## Biaxial strain in the (0001) plane needed for a given in-plane stress in WMoSiC (P3m1)

At which biaxial strain in the (0001) plane does the in-plane stress of WMoSiC (P3m1) reach 8.9 GPa, within 1.0 GPa? Calculations with PBEsol in GPAW answer this. We can run at -2, -1, +1 and +2 %. No other settings are possible.

The first run, at -1 %, gives -5.2 GPa. The value so far is too low. We know that more stretching needs more tensile stress. This points to +1 % as the next setting. It gives 4.8 GPa.

A linear estimate from the last two runs points to about +1.8 %. We run at +2 %, the closest setting available. The result is 9.0 GPa. This is within the tolerance of the target, 8.9 GPa. The search ends here, after three runs.